We search 12 crystals that contain oxygen for one with a minimum direct gap of 1.47 eV (to within 0.10 eV), calculating candidates one by one with PBEsol in Quantum ESPRESSO 7.5.

Each candidate's mean atomic mass is already available, as shown below.

```
candidate   structure  mean atomic mass (u)
PtO2             Pnnm                  75.7
Y2O3           P2_1/m                  45.2
Sr2GaSbO6       Fm-3m                  46.3
Li8SiSnO8        Amm2                  18.4
BaHfAl2O6        Imm2                  46.6
CaLi2SiO4      P3_121                  18.3
Ca4SbPO          I4mm                  47.0
Si3GeO8            P2                  23.7
AlGa3Cu4O8      P-3m1                  38.6
Mg2Ti3O8       P6_3mc                  24.6
PbTiO3            R3m                  60.6
BaSnO2         P2_1/c                  72.0
```

In earlier results for crystals that contain oxygen, candidates with a higher mean atomic mass were mostly those with a smaller minimum direct gap. This informs which one we try next.

We start with Si3GeO8, which gives 4.28 eV. The value is above the target. The next candidate should have a higher mean atomic mass. PbTiO3 has 60.6 u, and it gives 2.28 eV. A linear estimate from the last two points suggests a mean atomic mass near 75.5 u. Of those left, PtO2, at 75.7 u, comes closest and yields 0.89 eV. By a linear estimate the target lies at a mean atomic mass of about 69.4 u. BaSnO2 (72.0 u) is the nearest candidate left and gives 1.46 eV. The search ends here, since this crystal is the one that matches 1.47 eV.